Searching crystals of space group Pm for a chosen minimum direct gap

Here we look for a crystal with a minimum direct gap of 5.231 eV, within 0.100 eV, among 14 crystals of space group Pm. One candidate at a time is calculated with HSE06@PBE using GPAW 26.7.0. One detail to keep in mind is that the crystal structures were relaxed with PBE before these calculations were made. Before starting, here is the mean atomic mass of each candidate, which is already known.

```
candidate,mean atomic mass (u)
Al2GaInP4,45
LiAgCO3,29
SiGeSn2O8,39
Al4Te2SeS,59
Zn5Cd3O8,50
ZnAl6SiN8,23
TaSbS5,66
Mg3Zn5O8,33
CaZnCd2O4,49
HfSi2N4,42
Si5GeN8,23
Zn4TeSe2S,72
Mg3Zn5Te8,89
TaNbO5,51
```

For crystals of space group Pm, earlier results show a common pattern: when the mean atomic mass is higher, the minimum direct gap is mostly smaller. Let's use that to pick candidates.

As a first try, Zn4TeSe2S gives 1.507 eV. Because the result is too low, we choose ZnAl6SiN8, whose mean atomic mass of 23 u is lower. Its result is 5.180 eV. This is the crystal we were looking for, so the search is finished.